This memo describes a search among 12 crystals that contain palladium for a crystal whose longitudinal speed of sound is 5.051 km/s, within 0.090 km/s. Each candidate is calculated in turn with MACE-MPA-0 in MACE 0.3.16. Earlier calculations give the volume per atom of each candidate, as listed below.

| candidate | volume per atom (Å³) |
|---|---|
| Mg2Co3Pd3C2 (P-4m2) | 12.309 |
| MnFePdPt (Pmmm) | 14.405 |
| PdPt2IrSi4 (Pm) | 14.930 |
| FeNiPdPt (Pmm2) | 13.768 |
| Fe2Ni5Pd4Pt (Pm) | 13.189 |
| InPd (CsCl type) | 17.835 |
| Pd2Pt2Si3Ge (Pm) | 15.367 |
| Ni3PdSi8 (Cmmm) | 14.269 |
| PdPtSiGe (Pm) | 15.778 |
| PdRh2 (Immm) | 14.517 |
| PdGeAs (half-Heusler) | 18.891 |
| FeCo2Ni4Pd (P-4m2) | 11.714 |

Among crystals that contain palladium, a larger volume per atom has mostly gone together with a lower longitudinal speed of sound in earlier results, and the search uses this to choose the next candidate.

The search begins with Pd2Pt2Si3Ge. Its longitudinal speed of sound is 4.739 km/s.

Since the value is too low, the next choice is PdRh2, with a smaller volume per atom of 14.517 Å³. The result is 5.397 km/s.

A linear estimate from the last two results places the target near a volume per atom of 14.964 Å³. The closest remaining candidate is PdPt2IrSi4 (14.930 Å³), which gives 5.094 km/s.

This is the crystal the search was looking for.